### Matching a wanted maximum zone-centre phonon frequency without LO shift within crystals of three elements

This section looks for a maximum zone-centre phonon frequency without LO shift of 293.94 cm⁻¹, within 20.00 cm⁻¹, among 12 crystals of three elements. We compute the maximum zone-centre phonon frequency without LO shift of each candidate separately, with PBE in the unnamed code.

Earlier calculations give the mean nearest-neighbour distance of each candidate. The table lists these values.

| candidate | mean nearest-neighbour distance (Å) |
|---|---|
| Ni3Se2S (Cmcm) | 2.23 |
| W3MoO12 (P4) | 1.82 |
| HfNbC2 (P-6m2) | 2.30 |
| Ag2PtF6 (P-3m1) | 2.13 |
| BaZrTe3 (P6_3/mmc) | 3.11 |
| GaInO3 (P6_3/mmc) | 2.02 |
| HfTaC2 (P4/mmm) | 2.27 |
| Sc2GaN3 (Immm) | 2.19 |
| Hg3S2Cl2 (I2_13) | 2.58 |
| MgHgS2 (P-4m2) | 2.50 |
| Li3InB (Pm-3m) | 2.34 |
| Pb5Se3S2 (C2/m) | 3.04 |

Earlier results for crystals of three elements show that those with a larger mean nearest-neighbour distance mostly have a lower maximum zone-centre phonon frequency without LO shift. This guides the choice of candidate.

1. W3MoO12 is calculated first. It gives 1031.35 cm⁻¹.
2. This is too high. So a crystal with a larger mean nearest-neighbour distance is next: Pb5Se3S2, with a mean nearest-neighbour distance of 3.04 Å. It gives 189.97 cm⁻¹.
3. Too low. The next candidate should have a smaller mean nearest-neighbour distance. Hg3S2Cl2, at 2.58 Å, gives 299.33 cm⁻¹.

The crystal matches the target within the tolerance. The search ends.